Finding the biaxial strain in the (010) plane that gives Co3Ni3As4P2 (Cm) its target volume per atom

At which biaxial strain in the (010) plane does the volume per atom of Co3Ni3As4P2 (Cm) hit 13.592 Å³, within 0.010 Å³? We find out by running MACE-MPA-0 calculations in MACE. The settings available for runs are -0.8, 0, +0.8 and +1.6 %, and only those.

The first run, at 0 %, gives 13.433 Å³. So far the result is too low. We know that stretching a crystal usually gives it more volume, so that points to +1.6 % as the next setting. It gives 13.594 Å³. The search ends here, since this is within the tolerance. Total: two runs.